## Selection from crystals that contain nickel on the basis of effective hole mass

This memo sets out a search among 8 crystals that contain nickel for an effective hole mass of 0.91 mₑ within 0.06 mₑ, calculating one candidate at a time with PBE in SIESTA. Previous calculations provide the band gap for each candidate, as follows.

| candidate | band gap (eV) |
|---|---|
| TiNiSi (half-Heusler) | 0.78 |
| ScNiSb (half-Heusler) | 0.31 |
| HfNiSi (half-Heusler) | 0.74 |
| TiNiGe (half-Heusler) | 0.66 |
| Ti2Ni2SiGe (R3m) | 0.71 |
| Li2NiH4 (I4/mmm) | 0.31 |
| HfNiGe (half-Heusler) | 0.60 |
| LiNiClO6 (P312) | 1.02 |

In crystals that contain nickel, earlier calculations show the effective hole mass tending to be larger when the band gap is larger. Candidates are chosen with this in mind.

The first calculation, for LiNiClO6, yields 3.99 mₑ.

Being too high, this points towards a smaller band gap. The candidate ScNiSb, with a band gap of 0.31 eV, gives 0.35 mₑ.

Next comes HfNiGe, chosen for its larger band gap of 0.60 eV because the last result was too low, and it yields 0.53 mₑ.

The value falls short of the target. We therefore moved to TiNiGe, whose band gap is larger at 0.66 eV, and obtained 0.89 mₑ.

This crystal meets the requirement, and no further candidates need checking.